The target is a density of 2.27 g/cm³ for BN (P-6m2), within 0.01 g/cm³. To find the biaxial strain in the (0001) plane that gives it, runs with LDA in CP2K were made. Only the following settings are available for the runs: -1, 0, +1 and +2 %.

At +1 %, the first run gives 2.32 g/cm³.

It is known that stretching a crystal usually lowers its density. As the current value is too high, the next setting is +2 %, and it gives 2.27 g/cm³. With this, the search is complete after two runs.